## Which biaxial strain in the (010) plane gives ZrTi3Si3Ge (Pm) the mean nearest-neighbour distance we want?

Using PBEsol in VASP 6.6.1, I look for the biaxial strain in the (010) plane at which the mean nearest-neighbour distance of ZrTi3Si3Ge (Pm) equals 2.5174 Å, within 0.0010 Å. Runs are available at -1.5, -0.75, 0, +0.75 and +1.5 % and at no other setting.

I start at 0 % and get 2.5228 Å.

With the value too high, I look at what we know: stretching a crystal usually moves its atoms apart. This points me to −1.5 %, and that run gives 2.5119 Å.

The linear estimate from the last two runs is about −0.74 %. I use −0.75 %, the nearest available setting, which gives 2.5176 Å.

That is close enough to 2.5174 Å, and the search ends.

The following table gathers the runs described above, listed in the order I ran them.

\begin{tabular}{lr}
\hline
strain (\%) & mean nearest-neighbour distance (Å) \\
\hline
0 & 2.5228 \\
-1.5 & 2.5119 \\
-0.75 & 2.5176 \\
\hline
\end{tabular}